**Which biaxial strain in the (100) plane gives In2Ni6BiSb (Pmm2) the wanted strain normal to the plane?**

For In2Ni6BiSb (Pmm2), the task is to find the biaxial strain in the (100) plane at which the strain normal to the plane comes to -0.42 %, give or take 0.10 %. The runs were done with r2SCAN in VASP 6.6.1. Since the calculations can only be done at -1, -0.5, +0.5 and +1 %, the question really comes down to which of these settings gets closest.

A first run at +1 % gives -0.96 %. The current result is too low, and a crystal that is stretched in a plane usually gets thinner across it. Putting those two together, the next setting to try was -0.5 %. It gave 0.46 %. A straight line through the last two runs reaches the target at about +0.43 %. The nearest setting available is +0.5 %, which gives -0.49 %. That is within the tolerance, so the search stops here.